## Strain along [1-100] under uniaxial stress required for a given transverse strain of SiC (R3m)

The aim is to find the strain along [1-100] under uniaxial stress at which the transverse strain of SiC (R3m) reaches 0.280 %, within 0.020 %. This is determined by calculations with PET-OMAD-S in UPET. The runs are restricted to the settings -1.6, -0.8, +0.8 and +1.6 %.

Starting at +1.6 % gave -0.231 %. It is known that a crystal that is stretched in one direction usually shrinks across it. Because the current value is too low, -0.8 % was chosen next, and it yielded 0.132 %. Joining the last two results by a straight line puts the target at roughly -1.78 %. At -1.6 %, the nearest available setting, the result was 0.267 %. The required value of 0.280 % is reproduced within the tolerance. No further settings were tried.